Among 11 crystals that contain zirconium, we want one whose effective electron mass is 0.34 mₑ, within 0.02 mₑ. The effective electron mass is calculated for each candidate in turn, with PBEsol in SIESTA. Here is the minimum direct gap of each candidate, taken from earlier calculations:

```
candidate                  minimum direct gap (eV)
ZrSi2Ge3N8 (C2)                              1.707
Zr2HfO6 (P-3m1)                              3.640
BaSrZr2O6 (Pmm2)                             3.420
Zr4HfO10 (R-3m)                              3.654
Ba2ZrPbO6 (Fm-3m)                            2.018
ZrSO (P4/nmm)                                0.581
Zr2HfSiO8 (Amm2)                             3.485
BaZrO3 (cubic perovskite)                    3.296
Zr2ZnPbS6 (Pmm2)                             1.623
Zr3HfO8 (R-3m)                               3.657
Mg2ZrTiO6 (P4/mmm)                           1.131
```

Earlier work on crystals that contain zirconium gives a useful rule of thumb: larger minimum direct gap, mostly larger effective electron mass. That is what steers the next pick.

1. Starting with BaZrO3, we get an effective electron mass of 0.47 mₑ.
2. The result is above target, so a smaller minimum direct gap is called for. ZrSi2Ge3N8 has 1.707 eV and comes out at 0.35 mₑ.

The search is done, since this crystal is the match. Total: two runs.